The mean nearest-neighbour distance of VCrCl6 (single layer) should come to 2.3467 Å, within 0.0008 Å. Runs with PBEsol in SIESTA 5.4.2 search for the biaxial strain in its plane that gives it. We can run at 0, +0.75, +1.5 and +3 % only.

First run at +0.75 %: 2.3348 Å. Stretching a crystal usually moves its atoms apart. With the current value too low, the next setting is +1.5 %, which yields 2.3386 Å.

A straight line through the two latest runs hits the target at about +3.10 %. At +3 %, the nearest available setting, the result is 2.3472 Å. This meets the target of 2.3467 Å within tolerance, and no further runs are needed.